Choosing among point defects in crystals that contain sulfur by their defect formation energies

Among 12 point defects in crystals that contain sulfur, we look for one with a defect formation energy within 0.1 eV of 2.5 eV. Calculations with PBE+D3 in CP2K 2026.2 are run for one candidate at a time. From earlier calculations we know the outward shift of the neighbours of each candidate. These values are collected below.

```
candidate  crystal structure                                                                  defect  mean outward shift of neighbours (Å)
GeSeS                   P3m1                        Se-on-S antisite (site 1 of 2), cell of 24 atoms                                 0.029
Ag3SbS3                  R3c                                            Sb vacancy, cell of 27 atoms                                −0.147
SiSnSe2S2                 Pm                     S vacancy (next to 1 Si and 2 Sn), cell of 23 atoms                                 0.051
SnSeS                 P6_3mc  Se vacancy, +1.6% biaxial strain in the (0001) plane, cell of 23 atoms                                 0.013
Cu2ZnSnS4              I-42m                                            Zn vacancy, cell of 31 atoms                                −0.131
Al4Se3S                 P3m1                              Se vacancy (site 3 of 3), cell of 31 atoms                                −0.226
Sn4Se3S5                  Pm                       Se-on-Sn antisite (site 3 of 4), cell of 24 atoms                                −0.029
Sn4SeS7                   Pm                               S vacancy (site 4 of 7), cell of 23 atoms                                 0.026
Al2SeS                 P-6m2   S vacancy, +1.5% biaxial strain in the (0001) plane, cell of 31 atoms                                −0.141
MgS                rock salt                                             S vacancy, cell of 31 atoms                                −0.084
Sb2Te2S                   P1                       Te-on-Sb antisite (site 3 of 6), cell of 30 atoms                                 0.051
Sn2TeSeS2               P3m1                     Sn vacancy (next to 3 S and 3 Se), cell of 23 atoms                                −0.051
```

The choice is guided by earlier results for point defects in crystals that contain sulfur, in which a larger outward shift of the neighbours mostly comes with a lower defect formation energy.

First, the Se-on-Sn antisite in Sn4Se3S5 is calculated. The result is 1.6 eV. The result is below the target. We therefore turn to a crystal with a smaller outward shift of the neighbours, namely the S vacancy in MgS (−0.084 Å), and obtain 4.5 eV. A straight line through the last two results puts the target at an outward shift of the neighbours of about −0.046 Å. Among the remaining candidates, the Sn vacancy in Sn2TeSeS2 comes nearest, with −0.051 Å, and gives 2.8 eV. To summarize the outcome: the wanted crystal should have an outward shift of the neighbours between −0.051 Å and −0.029 Å, judging by the results and by the rule used throughout. None of the untried candidates lies there, so the search stops without a match. For reference, the closest value is 2.8 eV, found for the Sn vacancy in Sn2TeSeS2.